Finding a crystal with a target maximum zone-centre phonon frequency without LO shift among crystals that contain cadmium

The task is to find which of 9 crystals that contain cadmium has a maximum zone-centre phonon frequency without LO shift of 264.8 cm⁻¹, within 7.0 cm⁻¹. The maximum zone-centre phonon frequency without LO shift is calculated for one candidate at a time with PET-MAD-S 1.6 in UPET 0.3.1. Earlier calculations give the mean nearest-neighbour distance of each candidate, listed in the table below.

```
candidate,structure,mean nearest-neighbour distance (Å)
ZrCdCu2Te4,Aem2,2.6170
MgCdS2,R3m,2.4738
MgCd2HgSe4,Amm2,2.6212
CdGe3Te2S2,P4/mmm,2.8343
Mg2Cd4Se3S3,P3m1,2.5444
Cd4Te2SeS,P2/m,2.8657
Cd2WGeO6,R3,2.0101
Cd8Se5S3,C2/m,2.7675
CdHgAsCl,R3m,2.5848
```

The search is guided by a trend seen in earlier results for crystals that contain cadmium. Those with a larger mean nearest-neighbour distance mostly have a lower maximum zone-centre phonon frequency without LO shift. The search begins with CdGe3Te2S2, whose maximum zone-centre phonon frequency without LO shift is 203.0 cm⁻¹. Too low, so we choose a smaller mean nearest-neighbour distance. The next candidate is Cd8Se5S3 (2.7675 Å), which gives 229.6 cm⁻¹. A straight line through the last two results puts the target at a mean nearest-neighbour distance of about 2.6791 Å. Of the candidates left, MgCd2HgSe4 comes nearest (2.6212 Å), and it gives 280.0 cm⁻¹. At this point the search has run out of useful candidates. Based on what we have computed and on the rule we followed, the wanted crystal should have its mean nearest-neighbour distance somewhere between 2.6212 Å and 2.7675 Å. None of the remaining candidates does. The closest we came was MgCd2HgSe4, with 280.0 cm⁻¹.